For Ga7Sb3As4 (R3), the question is which share of As replaced by P brings the mean nearest-neighbour distance to 2.442 Å, within 0.004 Å. Runs with PET-OMAD-S in UPET settle it. Calculations are available only at the following settings: 0, 25, 50, 75 and 100 %.

At 0 %, the starting point, the result is 2.497 Å. A value that is too high at the very edge of the range leaves only one side to search. Of the settings on that side, 25 % comes next. It gives 2.464 Å. The last two runs, joined by a straight line, point to roughly 42 %. At 50 %, the nearest available setting, the result is 2.441 Å. The target of 2.442 Å is thus met within the tolerance, and the search ends.